You wanted to know what biaxial strain in the (0001) plane brings the volume per atom of Te (P3_221) to 32.66 Å³, give or take 0.03 Å³. I ran PET-OMat-S+D3(BJ) calculations in UPET to find out. Bear in mind that the only settings available for runs are -2, -1, 0, +1 and +2 %.

The first run, at 0 %, gave 32.73 Å³. So far the value had come out too high. As stretching a crystal usually gives it more volume, the sensible next step was −1 %, and that run gave 32.56 Å³. So the search ends without a match. The target, 32.66 Å³, falls between the results for the neighbouring settings −1 % and 0 %, and neither is within the tolerance. The closest result is 32.73 Å³, for 0 %. On a straight line between the two, the target would be met at about −0.4 %.